Let's find which pressure brings the lattice parameter c of ScAlMgO4 (R3m) to 24.63 Å, within 0.02 Å. The calculations use PBEsol in VASP 6.6.1. The set of possible runs is limited to 0, 2, 4 and 8 GPa.

At 0 GPa, the first calculation comes out at 24.84 Å. The value so far is too high. We know that pressure usually shortens the lattice parameters, so the next setting should lie on the side that corrects this. That points to 4 GPa, which gives 24.64 Å. Since this is within the tolerance of the target value, there is no need for another run.